### Search of crystals of space group Pmc2_1 for a given density

Target: a density of 4.72 g/cm³ within 0.20 g/cm³, among 8 crystals of space group Pmc2_1. Each candidate is calculated in turn with PET-MAD-S 1.6 in UPET. Each candidate's mean atomic mass is known beforehand and listed below.

```
candidate   mean atomic mass (u)
CaF2                       26.02
AlGaAsP                    50.65
Zn2SeS                     60.45
Na2SrCdSb2                 81.59
SrCaH4                     21.96
Co2AsP                     55.94
NiPdGe2                    77.59
Pt2SiSn                   134.24
```

Among crystals of space group Pmc2_1, those with a higher mean atomic mass have mostly had a higher density in earlier results, and the choice of candidates follows this.

1. AlGaAsP comes first and gives 3.89 g/cm³.
2. The result is too low, so Zn2SeS follows, with a higher mean atomic mass of 60.45 u. It yields 4.75 g/cm³.

The value falls inside the tolerance, so the search stops with this crystal.